Locating the biaxial strain in the (0001) plane at which CrC (WC type) attains a target mean nearest-neighbour distance

The target is a mean nearest-neighbour distance of 2.031 Å ± 0.001 Å for CrC (WC type). The biaxial strain in the (0001) plane is varied and each setting is evaluated with PW91 in GPAW. Calculations are available only at the following settings: -3, -2, -1 and 0 %.

An initial run at 0 % gives 2.039 Å. It is known that stretching a crystal usually moves its atoms apart. As the value so far is too high, the search moves to -2 %, which gives 2.024 Å.

Taking the last two results as linear gives about -1.1 % for the target. The nearest available setting is -1 %, with 2.031 Å. This lies within the tolerance, and the search ends.